The aim was to find the biaxial strain in the (10-10) plane that brings the mean nearest-neighbour distance of GePb2Se3 (P-3m1) to 2.9326 Å, within 0.0005 Å. I calculated it with PBEsol in VASP. My runs can be set up at -0.5, 0, +0.5 and +1 % and nowhere else.

I started at 0 %, which gives 2.9302 Å.

The current value is too low. From physics, stretching a crystal usually moves its atoms apart. The next setting is therefore +1 %, and there the value is 2.9327 Å.

This is within the tolerance, so I ended the search here.